Finding the share of Al replaced by In at which ScAl3O6 (Cm) reaches a target lattice parameter c

The aim is the share of Al replaced by In that brings the lattice parameter c of ScAl3O6 (Cm) to 6.3336 Å, within 0.0300 Å. Calculations with SCAN in VASP answer this. Computations were restricted to 0, 33.3, 66.7 and 100 %.

At 100 %, the first run yields 6.8537 Å.
With the first run at an end of the range and its value too high, the remaining candidates all lie on one side. 66.7 % comes next and yields 6.7437 Å.
Continuing in the same direction to 33.3 % gives 6.4219 Å, as the last step was not large enough.
The step was in the right direction but too short. Going further, to 0 %, gives 6.3286 Å.
The result matches the target of 6.3336 Å within tolerance, and no further runs are needed.
Between the runs, interpolation gives about 1.8 % for exactly 6.3336 Å.